### Selecting from crystals that contain germanium a crystal of given band gap

The question here is which of 10 crystals that contain germanium has a band gap of 0.47 eV, within 0.05 eV. The band gap is calculated with PBEsol in GPAW 26.7.0, for one candidate at a time. All structures had first been relaxed with r2SCAN, and the present calculations were carried out on these relaxed structures.

For guidance we have the mean atomic mass of each candidate, which is known in advance and given in the following table.

\begin{tabular}{lr}
\hline
candidate & mean atomic mass (u) \\
\hline
Ti3GeO8 (Pmmm) & 28.7 \\
W3MoSi7Ge (Amm2) & 76.4 \\
Si5Ge5Sn2 (P3m1) & 61.7 \\
ZrSi2GeO8 (Pm) & 29.0 \\
Zr3WSi5Ge3 (P2) & 68.0 \\
Si5Ge6Sn (P3m1) & 57.9 \\
ZnGeP2 (I-42d) & 50.0 \\
Ge3P4 (P-43m) & 48.8 \\
CdGeAs2 (I-42d) & 83.7 \\
Ge7C5 (R3) & 47.4 \\
\hline
\end{tabular}

Earlier results for crystals that contain germanium show that those with a higher mean atomic mass mostly have a smaller band gap. This guides the choice among the candidates. For the first candidate, Ge3P4, the band gap is found to be 0.19 eV. As the last result is too low, we move to Ge7C5, whose mean atomic mass is lower at 47.4 u, and obtain 0.50 eV. The value lies within the tolerance, so this is the crystal the search was meant to find.